Here the question is at what biaxial strain in the (10-10) plane the volume per atom of AlAgS2 (P3m1) comes to 17.78 Å³ within 0.02 Å³, and it is answered by PET-OMAD-S calculations run in UPET. Only the settings -1, -0.5, 0, +0.5 and +1 % were accessible in the calculations.

Starting at 0 %, the calculation yields 17.87 Å³. Given that stretching a crystal usually gives it more volume, and that the value so far is too high, the next setting is -1 %. It gives 17.68 Å³.

The linear estimate based on the last two runs is about -0.47 %. Running at the nearest available setting, -0.5 %, yields 17.78 Å³. This lies within the tolerance, so the search ends here.

Listed in the following table, in the order in which they were carried out, are all runs described above.

```
strain (%)  volume per atom (Å³)
0                          17.87
-1                         17.68
-0.5                       17.78
```